The question is at which biaxial strain in the (001) plane the volume per atom of ScNi2 (cubic Laves) reaches 13.23 Å³, within 0.01 Å³. Calculations with PET-OMAD-S in UPET answer it. The set of accessible settings is limited to -1, -0.5, 0, +0.5 and +1 %.

The first run is made at 0 %. It gives 13.17 Å³.

Status: the value is too low. Known relation: stretching a crystal usually gives it more volume. Next setting: +0.5 %. Result: 13.23 Å³. The tolerance is met. The search concludes with two runs in total.